# Identifying a crystal with the required electron affinity from among films that contain tin

Which of 11 films that contain tin has an electron affinity of 5.015 eV, within 0.060 eV? Candidates are calculated one by one, using PBE in GPAW 26.7.0. The mean nearest-neighbour distance of each candidate is known from earlier calculations and is listed below.

| candidate | crystal structure | film | mean nearest-neighbour distance (Å) |
|---|---|---|---|
| SnPb2TeS2(11-20) | P3m1 | 4.3 Å | 2.73 |
| SnPb2SeS2(11-20) | P3m1 | 6.4 Å | 2.65 |
| GeSnTeS(010) | Cm | 4.2 Å | 2.61 |
| SnPbTeS(010) | Cm | 8.8 Å | 2.76 |
| ZnSnN2(11-20) | R3m | 5.1 Å | 1.98 |
| GeSn2C(11-20) | R3m | 6.0 Å | 2.21 |
| ZnSnO3(100) | C2/m | 12.6 Å | 1.98 |
| Cu2SnS3(010) | Cc | 5.8 Å | 2.31 |
| ZnSnAsP(010) | Cc | 4.1 Å | 2.42 |
| SiSn2C(11-20) | P3m1 | 3.9 Å | 2.20 |
| CdSnTe3(11-20) | R3m | 4.4 Å | 2.85 |

The selection draws on earlier results for films that contain tin, in which a larger mean nearest-neighbour distance has mostly been accompanied by a smaller electron affinity. We began with CdSnTe3(11-20), which gives 3.953 eV. This is below the target, so a crystal with a smaller mean nearest-neighbour distance was chosen next: Cu2SnS3(010), whose mean nearest-neighbour distance is 2.31 Å. It gives 4.832 eV. From the last two results, a linear estimate puts the target at a mean nearest-neighbour distance of roughly 2.20 Å. Among those left, SiSn2C(11-20) is nearest with 2.20 Å. It yielded 4.130 eV. The result for SiSn2C(11-20) moved away from the target, contrary to the rule of thumb, so the mean nearest-neighbour distance is not the only factor at work. Next comes ZnSnN2(11-20), chosen for its smaller mean nearest-neighbour distance of 1.98 Å because the last result was too low, and it yields 4.990 eV. That matches the target of 5.015 eV, so this is the crystal being looked for.